PET-OMat-S calculations in UPET are used to find the pressure at which CoNiAsP (Pmm2) has a lattice parameter c of 5.951 Å, to within 0.008 Å. Calculations can be done at 0, 4, 8 and 16 GPa only.

The first run, at 16 GPa, gives 5.881 Å. The last result is too low, and pressure usually shortens the lattice parameters. The next run therefore uses 4 GPa and gives 5.989 Å. From a linear estimate, the target lies at about 8.2 GPa. Running the nearest setting, 8 GPa: 5.949 Å. That is near enough to 5.951 Å, so the search ends after three runs.